# Searching crystals of space group C2 for a given formation energy

Among 14 crystals of space group C2, I look for one with a formation energy of -1.328 eV/atom, allowing 0.100 eV/atom either way. Each candidate is calculated separately with MACE-MPA-0+D3(BJ) in MACE.

I start from the mean nearest-neighbour distance of each candidate, known from earlier calculations:

```
candidate     mean nearest-neighbour distance (Å)
HfTiO4                                      1.945
Si4GeSnO12                                  1.655
AlIn3B2As4P2                                2.318
HfSi2GeO8                                   1.669
InAuP2O6                                    1.675
NbBr2O                                      2.258
LuScSi2O7                                   1.728
SiGe3O8                                     1.708
InAgTeS                                     2.607
Nb2BiSbCl16                                 2.394
NaLiTaNbO6                                  2.012
Zr2HfTiS6O2                                 2.221
YScHf2O7                                    2.002
SiPbI6                                      2.745
```

Within crystals of space group C2, the earlier data show that a larger mean nearest-neighbour distance usually means a higher formation energy. This guides which crystal I look at next.

I start with SiGe3O8, whose formation energy comes out as -2.103 eV/atom.

Too low, so the next candidate should have a larger mean nearest-neighbour distance. I pick HfTiO4, with 1.945 Å, which gives -3.475 eV/atom.

The result for HfTiO4 moved away from the target, against the rule of thumb, so the mean nearest-neighbour distance is not all that counts. I carry on with the search. Since the value is too low, I choose a crystal with a larger mean nearest-neighbour distance, namely InAgTeS at 2.607 Å. Its result is -0.308 eV/atom.

A straight line through the last two results puts the target at a mean nearest-neighbour distance of about 2.394 Å. Of the crystals left, Nb2BiSbCl16 comes nearest, with 2.394 Å, and it gives -1.303 eV/atom.

This is the crystal I was looking for, so the search ends here.